# A target mean nearest-neighbour distance for GaAlP2 (P3m1): search over the pressure

The task is set for GaAlP2 (P3m1). At which pressure does its mean nearest-neighbour distance come to 2.3148 Å, within 0.0030 Å? Calculations with PET-OMAD-S+D3(BJ) in UPET 0.3.1 are used to answer this. No settings other than 0, 2, 4 and 8 GPa can be used for the runs.

A first run at 0 GPa gives 2.3382 Å.

The present value is too high. The side to search is set by a known relation: pressure usually brings the atoms closer together. Accordingly 4 GPa is used. It yields 2.3060 Å.

A straight line through the last two runs reaches the target at about 2.9 GPa. The nearest available setting is 2 GPa. It gives 2.3214 Å.

Between 2 GPa and 4 GPa, no further settings are available. The target of 2.3148 Å falls between their results, but neither is within the tolerance. The closer value, 2.3214 Å, is given by 2 GPa. By a straight line between the two results, the target would be reached at about 2.9 GPa.